### A search over strain along [001] under uniaxial stress for a target transverse strain of Cd2HgTe2S (Imm2)

We want to find the strain along [001] under uniaxial stress at which the transverse strain of Cd2HgTe2S (Imm2) reaches -0.711 %, within 0.070 %. To answer this, we run calculations with PET-OMAD-S in UPET 0.3.1. Only the settings -1.6, -0.8, +0.8 and +1.6 % are open to us for calculations.

We start at -1.6 % and obtain 0.627 %. The current value is too high, and a crystal that is stretched in one direction usually shrinks across it. The next setting is therefore +0.8 %. It returns -0.355 %. We fit a straight line to the last two runs and find the target at roughly +1.67 %. Running at +1.6 %, the nearest available setting, gives -0.677 %. This meets the target of -0.711 % within the tolerance, and the search finishes after three runs.